**Band gap across a set of crystals of space group P-6m2 that contain selenium**

We search 10 crystals of space group P-6m2 that contain selenium for a band gap of 0.263 eV, within 0.040 eV, calculating one candidate at a time with PBE+D3 in Quantum ESPRESSO 7.5. All calculations start from structures relaxed with PBE+D3(BJ).

For all candidates, the mean atomic mass is known in advance:

| candidate | mean atomic mass (u) |
|---|---|
| GaInTeSe | 98 |
| Al4Se3S | 47 |
| Ga4Se3S | 68 |
| Ga2SeS | 63 |
| GaSe | 74 |
| In4Se3S | 91 |
| InHgSeS | 107 |
| GaTlTeSe | 120 |
| MgCuSe2 | 61 |
| InSe | 97 |

Earlier results for crystals of space group P-6m2 that contain selenium show that those with a higher mean atomic mass mostly have a smaller band gap. This trend guides the choice of candidates.

The first candidate is GaInTeSe, with a band gap of 0.000 eV. Below the target, the search moves to a lower mean atomic mass and takes In4Se3S (91 u). This gives 0.316 eV. A linear estimate from the last two results places the target near a mean atomic mass of 92 u. The closest remaining candidate is InSe, at 97 u, with 0.280 eV. This result lies within the tolerance, so this crystal is the one looked for.